We look for the pressure at which MgZnSi2N4 (Pc) has a band gap of 3.720 eV (to within 0.040 eV), using LDA in SIESTA 5.4.2. Before the calculations, the structures were relaxed using PBEsol. Runs can be performed at 0, 5, 10 and 20 GPa, but not at any intermediate setting.

We start at 5 GPa, which gives 3.928 eV.

Too high so far. To see which way to move, we add a run at 10 GPa, giving 4.115 eV.

Drawing a straight line through the latest two points puts the target near -0.6 GPa. At 0 GPa, the closest setting, the result is 3.723 eV.

That result meets the target of 3.720 eV within the tolerance, and we stop after three runs.